This entry determines the pressure at which the band gap of BaSrZr2O6 (P4/mmm) reaches 5.279 eV, within 0.005 eV, using HSE06@PBE calculations in GPAW. The geometries used here come from an earlier relaxation with LDA. Calculations are available only at the following settings: 0, 3, 6 and 12 GPa.

Starting at 0 GPa yields 5.166 eV. Too low a value at the very first setting, which lies at one end of the range, leaves settings on one side only. Of these, 6 GPa is tried next and gives 5.227 eV.

Drawing a straight line through the two latest results puts the target near 11.1 GPa. At 12 GPa, the nearest setting, the result is 5.276 eV. Here the result is close enough to 5.279 eV to fall within the tolerance, which ends the search.